Among 12 crystals that contain oxygen, we look for one with a refractive index of 2.91, within 0.03. Each candidate is calculated in turn with LDA in Quantum ESPRESSO.

Previous calculations supply the following values of band gap:

| candidate | band gap (eV) |
|---|---|
| LiAlO2 (R-3m) | 6.763 |
| Mg2TiSiO6 (R3) | 3.517 |
| ZrSnO4 (Cmmm) | 2.239 |
| Mg2ZnO3 (P-3m1) | 3.376 |
| LiTaO3 (R3c) | 3.780 |
| CaZrO3 (P3m1) | 3.584 |
| K2TaNbO6 (Fm-3m) | 1.805 |
| BaO2 (I4/mmm) | 1.977 |
| SiO2 (I4_1/amd) | 6.485 |
| MgZnO2 (P-4m2) | 2.045 |
| SrHfO3 (cubic perovskite) | 3.762 |
| LiNbO2 (P6_3/mmc) | 1.678 |

Previous work on crystals that contain oxygen shows that their band gaps and refractive indices mostly move in opposite directions, which guides the selection. First comes SiO2, whose refractive index is 1.80. To raise the result, we choose K2TaNbO6, whose band gap of 1.805 eV is smaller. The calculation gives 2.43. The last value is too low. A smaller band gap points to LiNbO2, at 1.678 eV, which gives 2.92. This result lies within the tolerance, which identifies the crystal being searched for.